This study searches among 15 films with (010) faces for one with an ionisation energy of 7.3 eV, to within 0.1 eV, calculating candidates one by one with PBE in GPAW.

Previous calculations supply the band gap of all candidates, as shown in the table below.

| candidate | crystal structure | film | band gap (eV) |
|---|---|---|---|
| Sr2ZnWO6(010) | P2_1/c | 5.7 Å | 3.026 |
| HfSn3O8(010) | Cmmm | 10.3 Å | 1.136 |
| Sc2AlN3(010) | Immm | 8.9 Å | 0.690 |
| Mg3CdO4(010) | C2/m | 7.7 Å | 0.848 |
| HfTiO4(010) | P2_1/m | 5.5 Å | 3.617 |
| Si4GeSn(010) | Imm2 | 8.1 Å, H-capped | 0.894 |
| Al3Ga3Bi2SbAs3(010) | Cm | 19.2 Å | 0.304 |
| AlGa2N3(010) | Imm2 | 14.3 Å | 2.012 |
| TlAgTe(010) | Pnma | 4.9 Å | 0.528 |
| BaGa2As2(010) | P2_1/c | 5.1 Å | 0.731 |
| LiInSe2(010) | Pna2_1 | 8.6 Å | 1.845 |
| CoP2(010) | P2_1/c | 5.5 Å | 0.367 |
| Ge2SiN4(010) | P2_1/m | 7.6 Å | 0.833 |
| Cs2CuAgO2(010) | C2/m | 5.9 Å | 0.923 |
| Na2Te(010) | Pnma | 7.2 Å | 1.616 |

Previous work on films with (010) faces indicates that a larger band gap usually accompanies a higher ionisation energy. This relation helps decide which candidate to try next. We begin with LiInSe2(010), for which the calculation gives 6.0 eV. As the result falls short of the target, we turn to a crystal with a larger band gap, namely Sr2ZnWO6(010) (3.026 eV), which yields 5.2 eV. The calculation for Sr2ZnWO6(010) did not follow the rule of thumb, as its result lies further from the target. The band gap is thus only a rough guide, and the search proceeds. To raise the value toward the target, we move to a larger band gap with HfTiO4(010), whose band gap is 3.617 eV. Its result is 7.3 eV. This crystal is therefore the one that was looked for, and the search ends here.